At which thickness of a film with (010) faces does the ionisation energy of TiO2 (Pnma) come to 7.59 eV? The tolerance is 0.02 eV. Runs are done with RPBE in VASP. Geometry relaxation was done separately, using PBE. The available settings are 3.8, 5.7, 7.5 and 9.4 Å. No others can be run.

First setting 3.8 Å. The value comes out as 7.69 eV.

An extreme setting was used for the first run. The value it gave was too high. The search can only move one way from there. 7.5 Å came next. It gave 7.58 eV.

This is close enough. The search is complete after two runs.